**Locating the biaxial strain in the (001) plane at which Sn (diamond) attains a required strain normal to the plane**

Using VASP with PBEsol, we determined which biaxial strain in the (001) plane brings the strain normal to the plane of Sn (diamond) to -1.05 %, allowing a deviation of 0.10 %. Runs are available at -1, -0.5, +0.5 and +1 % and at no other settings.

At -1 %, the calculated value is 1.06 %. The value obtained so far is too high. Since a crystal that is stretched in a plane usually gets thinner across it, the next run was made at -0.5 %, which gives 0.53 %. A linear estimate based on the last two points places the target near +0.99 %. We therefore ran at +1 %, the closest setting available, and obtained -1.04 %. With the target of -1.05 % now matched within the tolerance, the search ends after three runs.